Which thickness of a hydrogen-capped film with (110) faces brings SiC (zinc blende) to the target electron affinity?

This part looks for the thickness of a hydrogen-capped film with (110) faces that gives SiC (zinc blende) an electron affinity of 2.861 eV, within 0.008 eV. All runs use r2SCAN in GPAW 26.7.0. The geometries come from an earlier relaxation with PBE. The workflow supports runs at 6.2, 7.7, 9.3 and 10.8 Å and at no other settings.

We start at 7.7 Å, which gives 2.842 eV. Too low so far. Since one run gives no direction, we add a run at 10.8 Å and get 3.071 eV. The target lies between the results at 7.7 Å and 10.8 Å, so we try 9.3 Å, which lies between them. It gives 2.862 eV. With that, the result is within the tolerance and the search is done.